We used Elk 10.4.9 with PBE to work out which pressure gave KBr (rock salt) a minimum direct gap of 4.59 eV, allowing 0.02 eV either way. We did not relax the structures in these runs. That had been done beforehand with r2SCAN. Only the settings 0, 1, 2 and 3 GPa are admissible for the calculations.

To begin with we ran at 0 GPa, and the result was 4.43 eV. That first run, at the outermost setting, gave a value that was too low. Nothing lay past it, so we went the other way to 1 GPa, and the result was 4.58 eV. So we had hit the target within the tolerance and stopped.